## Volume per atom of TaCo6W (P4/mmm) as a function of biaxial strain in the (001) plane

For TaCo6W (P4/mmm), the biaxial strain in the (001) plane is sought that gives a volume per atom of 11.445 Å³, with a tolerance of 0.010 Å³. All runs use PBEsol in SIESTA. Calculations can be carried out at the following settings only: -0.8, 0, +0.8 and +1.6 %.

At 0 % the first result is 11.350 Å³. At this stage the result is too low, and stretching a crystal usually gives it more volume. Setting +1.6 % is therefore run next. It gives 11.535 Å³.

A straight line through the last two runs reaches the target at about +0.82 %. The nearest available setting is +0.8 %, which gives 11.445 Å³. With this result inside the tolerance, the search is concluded.